For SiO2 (P6_222), we want the biaxial strain in the (0001) plane that gives a maximum zone-centre phonon frequency without LO shift of 1169.29 cm⁻¹ within 0.80 cm⁻¹. Calculations with PBEsol in Quantum ESPRESSO settle this. Only the settings 0, +0.5, +1 and +1.5 % are available for runs.

Starting at 0 %, we get 1179.54 cm⁻¹.
Since the first run already used a setting at the edge of the range and gave too high a value, only one direction is left. The run with +0.5 % gives 1174.22 cm⁻¹.
From the last two runs, a linear estimate places the target at about +0.96 %. At +1 %, the nearest available setting, we obtain 1168.79 cm⁻¹.
That is close enough to the target of 1169.29 cm⁻¹, and the search stops.